Which biaxial strain in the (001) plane puts the minimum direct gap of ScAlN2 (P-4m2) at 3.435 eV, allowing 0.006 eV either way? Runs with r2SCAN+rVV10 in VASP 6.6.1 provide the answer. The calculations could be run only at -2.4, -1.6, -0.8 and 0 %.

The first run, at 0 %, gives 3.321 eV.
The first run sat at one end of the range of settings, and its result came out too low. That leaves settings on one side only. The next run, at -1.6 %, gives 3.397 eV.
The last two runs define a straight line. It hits the target at roughly -2.40 %. At -2.4 %, the nearest setting, the value is 3.439 eV.
This meets the target closely enough, and the search ends.